### CsAgF3 (I4/mcm): the biaxial strain in the (001) plane that gives a chosen mean nearest-neighbour distance

This search looks for the biaxial strain in the (001) plane that gives CsAgF3 (I4/mcm) a mean nearest-neighbour distance of 2.366 Å, within 0.001 Å. All runs use MACE-MPA-0 in MACE 0.3.16. Calculations can be done for 0, +1.5, +3 and +4.5 % and for no other settings.

Run 1, at +3 %: 2.359 Å. Below target. With one point the trend is unknown, so +1.5 % is tried next. Result: 2.366 Å. This is close enough. The search is complete after two runs.